At what pressure does the Fermi velocity of NbN (rock salt) reach 8.44 ×10⁵ m/s, within 0.02 ×10⁵ m/s? Calculations with rVV10 in the unnamed plane-wave code are used to answer this. Calculations are available only at 0, 4, 8 and 12 GPa.

A first calculation at 0 GPa gives 8.05 ×10⁵ m/s.

With the extreme setting already giving too low a value, only settings in one direction are left to test. Next is 8 GPa, with a result of 8.31 ×10⁵ m/s.

The last two runs, joined by a straight line, point to about 12.0 GPa. At 12 GPa, the nearest available setting, the result is 8.43 ×10⁵ m/s.

This meets the target of 8.44 ×10⁵ m/s within the tolerance, and no further runs are needed.